# Crystals that contain gallium screened for a target formation energy

Calculations with PBE+D3 (GPAW) were run on one candidate after the other to find which of 12 crystals that contain gallium has a formation energy of -0.4205 eV/atom, with a tolerance of 0.0200 eV/atom.

From earlier calculations, the mean nearest-neighbour distance is already known for every candidate. These values are collected below.

| candidate | mean nearest-neighbour distance (Å) |
|---|---|
| Ga4SbAs2P (I-42m) | 2.452 |
| AlGa2InAs4 (Pm) | 2.494 |
| GaS (P6_3mc) | 2.361 |
| GaP (zinc blende) | 2.387 |
| Ga2SeS (P3m1) | 2.423 |
| Ga4Se3S (P3m1) | 2.449 |
| Ga4Te3S (P3m1) | 2.533 |
| Ga3InAs4 (P-43m) | 2.511 |
| GaInSeS (R3m) | 2.513 |
| GaInTe2 (P-6m2) | 2.696 |
| Mg2Ga3InO8 (R-3m) | 2.016 |
| GaInS2 (P-6m2) | 2.451 |

Among crystals that contain gallium, a larger mean nearest-neighbour distance has mostly gone with a higher formation energy in earlier results, and the choice of candidates follows this trend.

1. To begin, GaInTe2 is taken, giving a formation energy of -0.3455 eV/atom.
2. The value lies above the target. The search therefore moves to Ga4Te3S, whose mean nearest-neighbour distance of 2.533 Å is smaller, and obtains -0.4139 eV/atom.

This crystal is therefore the one sought, and the search ends here.